We want to find the strain along [100] under uniaxial stress at which SrHfTiPbO6 (Pmm2) has a band gap of 2.203 eV, to within 0.007 eV, using LDA in GPAW. The crystal structures used here had been relaxed beforehand with PBEsol. Only the settings -3.6, -2.4, -1.2 and 0 % are available for runs, so the search is limited to these.

At 0 %, the first calculation yields 2.338 eV. Since the extreme setting we began with gave a value that was too high, the search could only proceed in one direction. Running -2.4 % next gave 2.269 eV.

Since the last run approached the target without reaching it, we move on to -3.6 % and obtain 2.202 eV. That is close enough to the target of 2.203 eV, and no further runs are needed. Interpolated between the runs, the setting for exactly 2.203 eV comes out at about -3.58 %.